In this example, the uniaxial strain along z is sought at which the shortest interatomic distance of CdS (wurtzite) reaches 2.515 Å, within 0.001 Å. The question is answered by calculations with LDA in the unnamed plane-wave code. The choice of settings is limited, since a run can be set up only at 0, +0.6, +1.2, +1.8, +2.4 and +3 %.

The search is started at 0 %, where 2.491 Å is obtained.
The result obtained so far is too low. This can be corrected by using the fact that stretching a crystal usually moves its atoms apart. On that basis +1.8 % is chosen, giving 2.506 Å.
From the last two runs, a straight line gives about +2.88 % for the target. The closest available setting, +3 %, is chosen, and 2.515 Å is found.
This is within the tolerance, so the search is complete.